To find which of 13 crystals that contain germanium came to a formation energy of 0.19 eV/atom, within 0.03 eV/atom, candidates were calculated singly in Quantum ESPRESSO with PBEsol.

The following table lists the volume per atom of every candidate, as obtained in earlier calculations.

\begin{tabular}{lrr}
\hline
candidate & structure & volume per atom (Å³) \\
\hline
TiGe & NiAs type & 17.4 \\
Mn2MoGeO7 & Cm & 12.8 \\
Ti3NbSi3Ge & Pm & 14.8 \\
CoNi2PtSi2Ge2 & Pm & 13.1 \\
Co3MoSi3Ge & R3 & 12.0 \\
Ge2Pb9C & P3m1 & 33.8 \\
Ti2WMoSi4Ge4 & C2 & 14.3 \\
Ge7Sn & P3m1 & 24.3 \\
Ge3Pb & P-6m2 & 27.0 \\
Si3Ge3P8 & P-6 & 22.1 \\
LaAl2Ge2 & P-3m1 & 22.0 \\
TiNbSiGe & Pmmm & 15.5 \\
Zr4Si7Ge & C2 & 16.4 \\
\hline
\end{tabular}

For crystals that contain germanium, earlier results indicated that the formation energy was mostly higher where the volume per atom was larger. This rule guided the search.

First, TiGe was taken, giving a formation energy of -0.47 eV/atom. A candidate with a larger volume per atom was needed because the result was too low. Ge7Sn, with 24.3 Å³, gave 0.04 eV/atom. Taking a linear estimate through the two latest results, the target corresponded to a volume per atom of about 26.3 Å³. Ge3Pb came nearest with 27.0 Å³ and gave 0.19 eV/atom. The crystal therefore met the requirement, and the search stopped here.